Which of 11 crystals that contain arsenic has an effective electron mass of 0.06 mₑ, within 0.01 mₑ, is settled here by calculating the candidates one after another with r2SCAN in VASP 6.6.1. For each candidate, the minimum direct gap is already known from earlier calculations and is given in the following table.

```
candidate    structure  minimum direct gap (eV)
AlIn2As3         I-4m2                      0.8
Al3InSb2As2      P-4m2                      1.3
Al4GaB3As8          Cm                      0.8
Al3In2SbAs4         Cm                      0.7
In5AsP4            R3m                      0.7
Mg4As2Se         P-6m2                      1.2
BaSrCd4As4       P-3m1                      0.7
Ga6SbAsP4         C222                      1.1
Al4SbAsP2        I-42m                      1.4
Ba3AsPO8           R3m                      5.4
Al4As3P          I-42m                      1.8
```

Earlier results for crystals that contain arsenic show that those with a larger minimum direct gap mostly have a larger effective electron mass. This guides the choice among the candidates. With Ga6SbAsP4 as the first candidate, the result is 0.13 mₑ. To bring the value down, the next candidate is In5AsP4, whose minimum direct gap is smaller at 0.7 eV. The result is 0.06 mₑ. Since the result is close enough to the target of 0.06 mₑ, this is the crystal sought, found after two runs.